The target is a phonon-limited electron mobility at 300 K along the stress of 2539.5 cm²/(V s) for GaInN2 (R3m). A deviation of up to 40.0 cm²/(V s) is acceptable. We change the strain along [0001] under uniaxial stress and calculate with PBEsol in Quantum ESPRESSO. The mobility also draws on other calculations: HSE06 bands from VASP, and GGA electron–phonon couplings from Quantum ESPRESSO. Keep in mind that only a few settings are available. They are -1.5, 0, +1.5 and +3 %.

At +1.5 %, the first calculation yields 3081.8 cm²/(V s). The target is lower than this. With only one run, the direction is unknown. So we also calculate at 0 %, which yields 2784.5 cm²/(V s). From the last two runs, a linear estimate gives about -1.2 %. The nearest available setting is -1.5 %. It yields 2544.2 cm²/(V s). That is what we wanted. The target of 2539.5 cm²/(V s) is reached within the tolerance, and the search ends after three runs.